Here is our question. At which share of As replaced by Sb does the lattice parameter b of AlIn4As2P3 (Cm) reach 4.24 Å, within 0.01 Å? We answer it with PET-MAD-S 1.6 calculations in UPET 0.3.1. Only the following settings can be chosen for a run: 0, 25, 50, 75 and 100 %.

The first run is at 0 %. It gives 4.17 Å. A result that is too low at the outermost setting leaves only one direction open. The subsequent run therefore used 25 %, for which the value was 4.19 Å.

The last step went the right way. It did not go far enough. So we continue to 50 %, which gives 4.21 Å. We moved in the right direction, but not far enough. The next run is further on, at 75 %. It gives 4.24 Å. The result is close enough to the target of 4.24 Å. We can stop the search now.